# Finding the biaxial strain in the (001) plane that gives CoNi3Si2 (P2_1/m) a chosen mean nearest-neighbour distance

For CoNi3Si2 (P2_1/m), the question is which biaxial strain in the (001) plane brings the mean nearest-neighbour distance to 2.2733 Å within 0.0005 Å. Calculations with LDA in SIESTA were used to find out. It should be said that runs could only be carried out at 0, +1.2, +2.4 and +3.6 %, and no intermediate settings were considered.

A first run was made at +2.4 %, and the result is 2.2669 Å. As the value is too low and the right direction is not yet known, the next run was at +1.2 %. It gives 2.2735 Å.

As this falls within the tolerance, no further runs were needed. Interpolation between the runs places exactly 2.2733 Å at about +1.24 %.